### Adjusting the volume per atom of BaAl2Si2 (Pnma) by varying the biaxial strain in the (001) plane

Our question concerns BaAl2Si2 (Pnma): for which biaxial strain in the (001) plane is its volume per atom equal to 22.68 Å³, within a tolerance of 0.04 Å³? We answer it by calculation, using VASP with PBE. In the present case, a calculation can be run at -2.25, -1.5, -0.75 and 0 % only.

To begin with, we try 0 %, and the result is 23.48 Å³. The value so far is too high. We know that stretching a crystal usually gives it more volume, so the next setting to try is -1.5 %. It gives 22.95 Å³. A linear estimate from the last two runs places the target near -2.26 %. The closest setting we can use is -2.25 %, and there the result is 22.69 Å³. The result meets the target of 22.68 Å³ within the tolerance, and no further runs are needed.